## A screen of crystals of space group P6/mmm by density

Here the question is which of 9 crystals of space group P6/mmm gives a density of 14.18 g/cm³. A deviation of 0.10 g/cm³ is allowed. The density is calculated candidate by candidate, using PBE in the unnamed plane-wave code. The mean atomic mass is already available for all candidates. The table gives it.

| candidate | mean atomic mass (u) |
|---|---|
| Ba2C | 95.56 |
| IrRu2 | 131.45 |
| Ge2Sb | 89.01 |
| HfSi2B2 | 51.26 |
| Na2Bi | 84.99 |
| SiGeTe2S2 | 70.01 |
| B2SbN | 39.35 |
| Mg3Si2N | 23.85 |
| NaIn2 | 84.21 |

Earlier results for crystals of space group P6/mmm show a trend. Those with a higher mean atomic mass mostly have a higher density. This guides the choice.

1. The first candidate is Na2Bi. Its density comes out at 4.99 g/cm³.
2. This lies below the target. A higher mean atomic mass should help. IrRu2 is taken next, with a mean atomic mass of 131.45 u. The result is 14.20 g/cm³.

That is close enough to 14.18 g/cm³. So this crystal is the answer. It took two runs.